Which strain along [110] under uniaxial stress gives SiO2 (P4_32_12) a density of 2.149 g/cm³, within 0.004 g/cm³? Runs with PBE in GPAW settle the question. Calculations are available only at the following settings: -2, -1, 0, +1 and +2 %.

The first run, at 0 %, gives 2.191 g/cm³.

It is known that stretching a crystal usually lowers its density. As the value is too high, the search moves to +2 % and obtains 2.147 g/cm³. The value falls inside the tolerance around the target, 2.149 g/cm³, and the search ends.